**Screening crystals that contain magnesium by minimum direct gap**

The question here is which of 13 crystals that contain magnesium has a minimum direct gap of 9.81 eV, within 0.30 eV. We calculate the minimum direct gap one candidate at a time, with GLLB-SC in GPAW. Before these calculations, the crystal structures had been relaxed with PBEsol.

We already have the mean atomic mass of all candidates. Here it is:

```
candidate,structure,mean atomic mass (u)
MgSnO3,R-3,38
BaMgZrHfO6,Pmmm,53
Mg2HgTe2Se,Imm2,97
Li6MgF8,Fm-3m,15
MgTe,zinc blende,76
MgCdSe2,I-42d,74
MgCdTe2,R3m,98
MgZn2Te2Se,Imm2,82
MgZn2Te3,P3m1,90
MgCd3TeSe3,P3m1,91
MgTe,P6_422,76
MgSiO3,R-3,20
MgCdTe2,P-4m2,98
```

In earlier results for crystals that contain magnesium, the minimum direct gap was mostly smaller where the mean atomic mass was higher. We use that to pick the next candidate.

1. We start with MgZn2Te2Se, which gives 2.24 eV.
2. Too low, so we pick a candidate with a lower mean atomic mass. MgSiO3 has 20 u and gives 9.88 eV.

That matches 9.81 eV within the tolerance, so this crystal is the one, found after two runs.